In this section, the share of Os replaced by Ru was sought at which the shear modulus of OsSi (CsCl type) reached 135 GPa to within 1 GPa. The runs were made with PET-OMAD-S in UPET. Calculations could be performed at 0, 25, 50, 75 and 100 %, and at these settings alone.

Starting at 75 %, the calculation gave 118 GPa. As the result lay below the target and the direction was not yet known, a second run was made at 25 %. This gave 128 GPa. Moving further in the same direction, to 0 %, gave 135 GPa, since the last step had not gone far enough. This lay within the tolerance of the target, and the search ended there after three runs.

The complete record of runs, in the order in which they were made, is given in the following table.

<table>
<tr><th>share replaced (%)</th><th>shear modulus (GPa)</th></tr>
<tr><td>75</td><td>118</td></tr>
<tr><td>25</td><td>128</td></tr>
<tr><td>0</td><td>135</td></tr>
</table>